For Zn2CdS3 (P3m1), we search for the strain along [11-20] under uniaxial stress that brings the density to 4.414 g/cm³ within 0.005 g/cm³. Each run is a Stillinger-Weber calculation in LAMMPS 22 Jul 2025. Only the settings -3, -1.5, 0, +1.5 and +3 % can be computed, and the search is restricted to these values.

A first run at 0 % yields 4.398 g/cm³.

The result so far is too low, and stretching a crystal usually lowers its density. On that basis the search continues with -1.5 %, which returns 4.425 g/cm³.

The search ends without a match. The target of 4.414 g/cm³ falls between the results for -1.5 % and 0 %, which are neighbours among the available settings, yet both miss it by more than the tolerance. Of the two, -1.5 % comes closest at 4.425 g/cm³. Interpolating linearly, the target would be reached at about -0.9 %.